This section seeks the share of Mg replaced by Cd that brings the density of MgZnSe2 (P3m1) to 4.8 g/cm³ within 0.1 g/cm³, using a series of PBE+D3(BJ)+U calculations in VASP 6.6.1. The set of settings at which calculations were possible is limited to 0, 33.3, 66.7 and 100 %.

At 0 %, the initial run yields 4.3 g/cm³.
A value that is too low at an extreme setting leaves only one direction open. Accordingly, 33.3 % was examined next, and it gave 4.7 g/cm³.
The target is thus reached within the tolerance, and the search ends here.